**Search of single layers for a set value of electron affinity**

This section records a search among 15 single layers for one with an electron affinity of 3.57 eV, with a tolerance of 0.06 eV. Candidates are calculated one after another with HSE06 using VASP. Before these calculations, the crystal structures were relaxed with r2SCAN. For each candidate, the band gap is already known from previous calculations and is tabulated below.

```
candidate,band gap (eV)
PtSe2,1.929
ZrTiSn2S8,1.039
Pt3Te2Se2S2,1.286
BN,5.608
WMoTe3S,1.439
BiSbTe2S,1.196
Bi2Sb4Se9,1.009
HfTeS,0.587
In2PbTe4,0.339
B2AsN,2.159
Hf2Se3S,1.508
Bi5SbTe9,1.213
TiPt2TeSe4S,0.746
Ge2Sb2S5,0.985
GeSnO4,4.636
```

Earlier results for single layers show that those with a larger band gap mostly have a smaller electron affinity. This trend, which holds for single layers, guides the choice of candidates.

For PtSe2, the first candidate, the electron affinity comes out at 4.22 eV.

Since the result exceeds the target, B2AsN is chosen next for its larger band gap of 2.159 eV. Its value is 3.60 eV.

The crystal sought has therefore been found, after two runs.